Exercise: the pressure that gives La2AlRuO6 (P4/mmm) a chosen mean nearest-neighbour distance

At what pressure is the mean nearest-neighbour distance of La2AlRuO6 (P4/mmm) equal to 2.045 Å, within 0.002 Å? We answer with PBEsol runs in VASP. We may compute the crystal at 0, 4, 8 and 16 GPa and at no other setting.

At 0 GPa, the first run gives 2.057 Å. Because pressure usually brings the atoms closer together, a result that is too high calls for 4 GPa next. It gives 2.044 Å. The result meets the target 2.045 Å within the tolerance, so no further run is needed.